For MgZnO2 (P-4m2), I determine with HSE06@PBE calculations in GPAW the biaxial strain in the (100) plane at which the band gap comes to 3.48 eV within 0.01 eV. All structures were relaxed with PBE prior to the calculations reported here. For this question I was limited to -1.2, 0, +1.2 and +2.4 %.

I start at -1.2 % and obtain 3.61 eV. My first result, obtained at one limit of the settings, exceeded the target. With only one direction left to explore, I ran +1.2 % next and obtained 3.49 eV. This is close enough to 3.48 eV to meet the tolerance, and I stopped there.